**Sb2Te3 (single layer): solving for the strain along a shortest lattice vector under uniaxial stress at a given band gap**

We want the strain along a shortest lattice vector under uniaxial stress at which Sb2Te3 (single layer) has a band gap of 0.70 eV, to within 0.01 eV. The runs use LDA in SIESTA. The available settings are -1.6, -0.8, 0, +0.8 and +1.6 %. There are no runs at any other setting.

At 0 %, the result is 0.75 eV. Too high, and one run alone gives no direction. At +1.6 % the result is 0.64 eV. A straight line through the last two runs reaches the target at about +0.73 %. The nearest available setting is +0.8 %, which gives 0.70 eV. That meets the target of 0.70 eV within the tolerance, which ends the search.